Which of these 12 crystals of space group Pm-3m has a shear modulus of 96 GPa, within 3 GPa? The shear modulus is calculated with MACE-MPA-0 in MACE, one candidate at a time. Earlier calculations have already provided the mean nearest-neighbour distance for all candidates. They are:

| candidate | mean nearest-neighbour distance (Å) |
|---|---|
| Sc3TlB | 2.5267 |
| Yb4S3O | 2.7322 |
| Mn3GaC | 2.0926 |
| Y3InN | 2.6187 |
| NbO | 2.1245 |
| Pb4Se3S | 3.0914 |
| Sn4Se3S | 3.0036 |
| Sc3InN4 | 2.2777 |
| La4AsN3 | 2.7822 |
| Ge4Se3S | 2.8081 |
| In4CN3 | 2.3504 |
| Fe4C | 2.0385 |

For crystals of space group Pm-3m, earlier results point to a rule: a larger mean nearest-neighbour distance usually means a lower shear modulus. That guides the choice of candidates.

Starting with Sc3InN4, we get 142 GPa. That is too high, so next comes a crystal with a larger mean nearest-neighbour distance: Yb4S3O, at 2.7322 Å. It gives 34 GPa. A linear estimate from the last two results points to a mean nearest-neighbour distance of about 2.4713 Å. The closest remaining candidate is Sc3TlB, at 2.5267 Å, and it gives 43 GPa. Too low. We move to a smaller mean nearest-neighbour distance and try In4CN3 (2.3504 Å), which gives 93 GPa. That fits, so the search stops with this crystal.